# MoS2 (R3m): solving for the pressure that yields a given density

At what pressure does MoS2 (R3m) reach a density of 5.253 g/cm³, to within 0.009 g/cm³? To find out, we run PBE+D3(BJ) calculations in VASP 6.6.1 at several settings. Only the following settings are available for runs: 0, 0.5, 1 and 2 GPa.

We start at 2 GPa and get 5.344 g/cm³. We know that pressure raises the density. With the current value too high, the workflow steps to 1 GPa and obtains 5.259 g/cm³. Since the value is within the tolerance, the workflow stops at this point.